**Target mean nearest-neighbour distance of Si2Ge2Sn (Cm): search over share of Ge replaced by C**

Sought: the share of Ge replaced by C at which Si2Ge2Sn (Cm) has a mean nearest-neighbour distance of 2.056 Å, within 0.009 Å. Calculated with LDA in SIESTA. The settings open to calculation are 0, 25, 50, 75 and 100 %, and no others.

The first run, at 50 %, gives 2.084 Å.

Too high. With one run the direction is unknown, so a second run is made at 75 %: 2.038 Å.

No setting meets the tolerance. The target of 2.056 Å lies between the results for the neighbouring settings 50 % and 75 %, but neither is close enough. The closer is 75 %, with 2.038 Å. A straight line between the two reaches the target at about 65 %.